# A target Young's modulus among crystals that contain niobium

The aim of this search is to find which of 12 crystals that contain niobium has a Young's modulus of 118.0 GPa, within 10.0 GPa. The Young's modulus is calculated with PET-MAD-S 1.6 in UPET for one candidate at a time.

The volume per atom of each candidate, known from earlier calculations, is listed in the table below.

\begin{tabular}{lr}
\hline
candidate & volume per atom (Å³) \\
\hline
Zr2NbRuN4 (Cmmm) & 11.2 \\
TaNbMo2 (P2/m) & 16.8 \\
NbSi2 (P6\_222) & 14.5 \\
Zr3Nb5Si8 (Pm) & 16.1 \\
NbNF (Cmmm) & 12.6 \\
ZrTa2Nb3N6 (Cm) & 10.9 \\
NbP (NiAs type) & 15.9 \\
HfNbSi (P3m1) & 19.0 \\
Hf2TiTaNbC5 (Imm2) & 11.5 \\
Zr2TiNbN4 (Cmmm) & 11.2 \\
Nb4As3P (C2) & 17.2 \\
NbW (Cmmm) & 16.9 \\
\hline
\end{tabular}

The choice was guided by a trend seen in earlier results for crystals that contain niobium, namely that a larger volume per atom mostly comes with a lower Young's modulus.

The search begins with TaNbMo2, for which the calculation gives 170.1 GPa. The value exceeds the target, and the search therefore moves to a larger volume per atom. For HfNbSi, with a volume per atom of 19.0 Å³, the result is 123.3 GPa. This crystal therefore meets the target of 118.0 GPa, and no further candidates need to be examined.